Search over pressure for a target lattice parameter a in GaB2PN2 (P3m1)

At which pressure does the lattice parameter a of GaB2PN2 (P3m1) come to 2.962 Å, within 0.004 Å? Calculations with PBEsol in SIESTA 5.4.2 give the answer. Keep in mind that runs exist for 0, 5, 10 and 15 GPa only.

A first calculation at 0 GPa yields 3.015 Å.

Given that the value is too high and that pressure usually shortens the lattice parameters, the appropriate next setting is 10 GPa. It yields 2.963 Å.

Since this is within the tolerance, the search is complete.